**Selection from crystals that contain strontium by volume per atom**

The volume per atom is calculated with PET-OMAD-S in UPET for one candidate at a time, until one of 8 crystals that contain strontium gives 16.1 Å³ within 0.5 Å³. The following table gives the mean atomic mass of each candidate, known in advance.

| candidate | mean atomic mass (u) |
|---|---|
| Sr3Zn6SbAs5 (P31m) | 77 |
| K2Ba3SrCa2 (R3m) | 82 |
| SrAuSb (P6_3/mmc) | 135 |
| SrZn5 (P6/mmm) | 69 |
| SrHg (CsCl type) | 144 |
| Ba2SrCaTi4O12 (I4/mmm) | 39 |
| Sr6BiAsN2 (Fm-3m) | 84 |
| SrGa2 (P6/mmm) | 76 |

Earlier results for crystals that contain strontium show that those with a higher mean atomic mass mostly have a larger volume per atom. This is used to guide the choice of candidates.

The search starts with SrHg, for which 30.0 Å³ is obtained. Too high. A lower mean atomic mass is chosen next, that of Sr6BiAsN2 (84 u), which yields 26.6 Å³. Since the value is too high, SrZn5 is calculated next for its lower mean atomic mass of 69 u. The result is 17.8 Å³. This is too high, so a crystal with a lower mean atomic mass is taken next: Ba2SrCaTi4O12, with 39 u. It gives 12.1 Å³. The search is recorded as unsuccessful after four runs. The mean atomic mass of the wanted crystal should lie between 39 u and 69 u, as inferred from the results and the rule that guided the search. Among the untried candidates, none has a mean atomic mass in that range. Of the computed crystals, SrZn5 came closest, at 17.8 Å³.